# Setting the strain normal to the plane of ScBN2 (C2/m) by means of the biaxial strain in the (001) plane

To find the biaxial strain in the (001) plane that gives ScBN2 (C2/m) a strain normal to the plane of 1.69 % within 0.30 %, I ran a series of SevenNet-l3i5 calculations with SevenNet. Only a fixed set of settings could be run, namely -2.4, -1.2, +1.2 and +2.4 %.

A first run at +2.4 % resulted in -3.23 %.

The last result was too low, and because a crystal that is stretched in a plane usually gets thinner across it, the following run used -1.2 %. It returned 1.68 %. The result meets the target of 1.69 % within the tolerance, which ended the search after two runs.